For YGaIn2O6 (R3), we look for the strain along [1-100] under uniaxial stress that gives a minimum direct gap of 3.691 eV within 0.002 eV. The minimum direct gap is calculated with HSE06, using the unnamed plane-wave code. The crystal structures were relaxed beforehand with a different method, PBE. The available settings are -2, -1, 0, +1 and +2 %. Values between them cannot be run.

At 0 %, the first run gives 3.671 eV. The value is below the target. With only one run we cannot tell which way to move, so we try +1 %. The result is 3.631 eV.

The last step went the wrong way. The next run is on the other side, at −1 %. It gives 3.686 eV. The last step went the right way but not far enough. The next run is further on, at −2 %. It gives 3.691 eV. This is within the tolerance, so the search ends.